Task: find the share of Al replaced by Ti at which AlN (rock salt) has a lattice parameter a of 4.170 Å (tolerance 0.006 Å). Calculations are run with PBEsol in Quantum ESPRESSO 7.5. Calculations can be carried out at 0, 25, 50, 75 and 100 % and at no other settings.

A first run at 100 % gives 4.205 Å. The first run was made at an end of the available range and gave a value that was too high, so only settings on one side remain. 75 % was run next and gave 4.181 Å.

The last step went the right way but not far enough, so 50 % is tried next. It gives 4.150 Å. No setting meets the tolerance. The target of 4.170 Å lies between the results for 50 % and 75 %, which are neighbouring settings, but neither result is close enough. The closest is 75 %, with 4.181 Å. A straight line between the two results reaches the target at about 66 %.